### Finding the share of As replaced by P that sets the lattice parameter c of GaInSbAs (Pm)

Which share of As replaced by P brings the lattice parameter c of GaInSbAs (Pm) to 10.52 Å? We accept results within 0.01 Å. Each run is done with VASP 6.6.1 at the PBEsol level. The list of possible settings is fixed: 0, 33.3, 66.7 and 100 %. Runs at other settings are not possible.

The search begins at 0 %, with a result of 10.57 Å. Run one sat at the edge of the available settings. The value it gave was too high. So the search can only move one way from here. Next up is 66.7 %, which gives 10.44 Å. Drawing a straight line through the last two results gives about 26 %. The next run is at 33.3 %, the nearest option. The result is 10.52 Å. This matches 10.52 Å within the tolerance. No further runs are needed.